Search among crystals that contain aluminium for a wanted formation energy

Question: which of 13 crystals that contain aluminium has a formation energy of -3.307 eV/atom, within 0.100 eV/atom? The formation energy is calculated for one candidate at a time with LDA in VASP.

Earlier calculations give the following mean nearest-neighbour distance for the candidates.

| candidate | mean nearest-neighbour distance (Å) |
|---|---|
| AlBiO3 (R3c) | 1.9649 |
| LiAl2Pd (Heusler) | 2.5969 |
| TaAlCuAg (F-43m) | 2.6848 |
| AlIn2Sb2As (Imm2) | 2.5952 |
| AlTlCu2SeS3 (P1) | 2.3011 |
| AlGaSbP (P3m1) | 2.4217 |
| AlInO3 (Cm) | 1.8875 |
| AlNi (P6/mmm) | 2.4148 |
| GaAlSb2 (F-43m) | 2.6333 |
| La2AlGaO6 (C2/m) | 1.9932 |
| TiAlO3 (R3c) | 1.8848 |
| Al3Ga5As5P3 (P3m1) | 2.3889 |
| Al3Ga3Sb4As2 (C222) | 2.5490 |

Among crystals that contain aluminium, those with a larger mean nearest-neighbour distance have mostly had a higher formation energy in earlier results. The choice follows this trend. The first candidate, Al3Ga5As5P3, gives -0.399 eV/atom. A smaller mean nearest-neighbour distance should lower the result. Candidate TiAlO3 (1.8848 Å) gives -3.269 eV/atom. That matches the target within tolerance. The search ends with this crystal.